## Locating a specified maximum zone-centre phonon frequency without LO shift among crystals of four elements

This memo records a search among 13 crystals of four elements for a maximum zone-centre phonon frequency without LO shift of 562.9 cm⁻¹ within 20.0 cm⁻¹, calculating one candidate at a time with PET-MAD-S 1.6 in UPET 0.3.1. Known mean nearest-neighbour distances of the candidates, from earlier calculations, are as follows.

| candidate | mean nearest-neighbour distance (Å) |
|---|---|
| Al2GaBSb4 (P3m1) | 2.521 |
| ZrHf2AsC (R3m) | 2.456 |
| HfWCN (P4/mmm) | 2.205 |
| Sc2AlInN4 (Pmmm) | 2.158 |
| Na2ScAgF6 (Fm-3m) | 2.241 |
| HfSeSN2 (I-4m2) | 2.109 |
| Mg4CdSe4S (Imm2) | 2.535 |
| In3AgSb2Te2 (P-4m2) | 2.811 |
| CuGeAsSe (R3m) | 2.370 |
| Cd6Te3SeS2 (Cm) | 2.645 |
| AlGa3In4N8 (P-4) | 1.993 |
| Ti2Pt2SiGe (R3m) | 2.536 |
| MgCdAuSn (F-43m) | 3.022 |

Guide for crystals of four elements: a larger mean nearest-neighbour distance mostly means a lower maximum zone-centre phonon frequency without LO shift, according to earlier results. Cd6Te3SeS2 is calculated first. Its maximum zone-centre phonon frequency without LO shift is 263.5 cm⁻¹. To raise the value, a crystal with a smaller mean nearest-neighbour distance is taken: HfWCN, at 2.205 Å. Its result is 573.5 cm⁻¹. This is the crystal sought, and the search ends.